Using VASP with PBE, we determined which strain along [111] under uniaxial stress brings the mean nearest-neighbour distance of VFeCoGe (F-43m) to 2.4645 Å, allowing a deviation of 0.0030 Å. Runs are available at -2.25, -1.5, -0.75 and 0 % and at no other settings.

A calculation at 0 % gives a value of 2.4897 Å. The current value is too high. As stretching a crystal usually moves its atoms apart, the appropriate next setting is -1.5 %, and this yields 2.4439 Å. The last two values, joined by a straight line, point to about -0.83 %. Since -0.75 % is the closest available setting, it was used next and gives 2.4666 Å. As this falls within the tolerance, the search stops, having taken three runs in total.